This part of the report searches for the strain along [001] under uniaxial stress that gives YC2 (I4/mmm) a volume per atom of 13.124 Å³, within 0.020 Å³, based on calculations with PBEsol in VASP. Only the settings -3, -2, -1 and 0 % were available for the runs.

At 0 %, the first calculation gives 13.462 Å³. It is known that stretching a crystal usually gives it more volume. As the current value was too high, this pointed towards -2 %, and that run returned 13.234 Å³. According to a straight line through the last two points, the target lies at about -3.0 %. The nearest setting that can be used is -3 %, which gives 13.115 Å³. The run at -3 % gives 13.115 Å³, which meets the target of 13.124 Å³, so the search ends after three runs.